For InNi3CuAg (P-6m2), we look for the pressure that brings the density to 9.955 g/cm³, within 0.030 g/cm³. Each run uses PBEsol in VASP 6.6.1. The runs are limited to 0, 2.5, 5 and 10 GPa, and nothing in between.

Our first try is at 0 GPa, and it comes out at 9.654 g/cm³. Right now we are too low. Here the physics helps: pressure raises the density. That points us to 2.5 GPa, which gives 9.802 g/cm³. A straight line through the last two runs hits the target at about 5.1 GPa. The nearest setting we can use is 5 GPa, and it gives 9.944 g/cm³. That falls inside the tolerance around the target, and we are done after three runs.